### The thickness of a film with (110) faces at which CsCl (CsCl type) reaches a target electron affinity

For CsCl (CsCl type), we search for the thickness of a film with (110) faces that gives an electron affinity of 0.953 eV within 0.006 eV. The calculations use PBE+D3(BJ) in GPAW 26.7.0. We use crystal structures that were relaxed beforehand with PBEsol. Only the settings 5.7, 11.5, 17.2 and 23 Å are open to calculation.

Our first run uses 17.2 Å and returns 0.925 eV. To find the direction from a value that is too low, we add a run at 23 Å, which yields 0.916 eV. The result moves away from the target. A run on the other side, at 5.7 Å, gives 1.043 eV. The target lies between the results at 5.7 Å and 17.2 Å, so we try 11.5 Å, which lies between them, and obtain 0.956 eV. With this value inside the tolerance, no further run is needed.

The table below lists every run described above in the order in which it was made.

| thickness (Å) | electron affinity (eV) |
|---|---|
| 17.2 | 0.925 |
| 23 | 0.916 |
| 5.7 | 1.043 |
| 11.5 | 0.956 |